### Locating the pressure at which Al4GaIn3O12 (R3) reaches a set volume per atom

The aim is to find the pressure at which Al4GaIn3O12 (R3) has a volume per atom of 9.877 Å³, to within 0.050 Å³. Calculations use PBEsol in VASP 6.6.1. We can run the calculation at 0, 5, 10 and 20 GPa, but not at any other setting.

We start at 0 GPa and obtain 9.976 Å³. The value so far is too high. Since pressure lowers the volume per atom, the next run moves to 10 GPa. It gives 9.505 Å³. Since the target falls between the values at 0 GPa and 10 GPa, the next run is at 5 GPa. The result is 9.727 Å³. The search ends without a match. Settings 0 GPa and 5 GPa are neighbours, and their results enclose 9.877 Å³, yet both fall outside the tolerance. Closest is 0 GPa at 9.976 Å³. Linear interpolation puts the target near 2.0 GPa.